# Exercise: screening crystals that contain silicon for a chosen minimum direct gap

The task is to find, among 12 crystals that contain silicon, a crystal whose minimum direct gap is 5.01 eV within 0.20 eV. I run SCAN in VASP for one candidate after another. I took crystal structures that had already been relaxed with PBE. Below is the mean atomic mass of all candidates, known before the search.

```
candidate         mean atomic mass (u)
SiGe4 (C2/m)                     63.72
ZrSiO4 (F-43m)                   30.55
Ga2SiGeO7 (Cm)                   32.01
ZrSi2PbO8 (Pmmm)                 40.22
SiGe2 (P-3m1)                    57.78
HfSiGeTe6 (P2)                  116.09
Si3Ge2C5 (P3m1)                  28.96
Si5GeN8 (Pm)                     23.22
HfSiO4 (I4_1md)                  45.10
SiGe (wurtzite)                  50.36
MgSiN2 (Pna2_1)                  20.10
Si2Sn (C2/m)                     58.29
```

Among crystals that contain silicon, earlier results show that a higher mean atomic mass mostly comes with a smaller minimum direct gap. So I use the mean atomic mass to decide which candidate to try.

1. For Si3Ge2C5, the first candidate, I get a minimum direct gap of 3.62 eV.
2. I need a higher value, so I go to a crystal with a lower mean atomic mass. For MgSiN2, with 20.10 u, I get 4.97 eV.

This is the crystal I was after, which ends the search.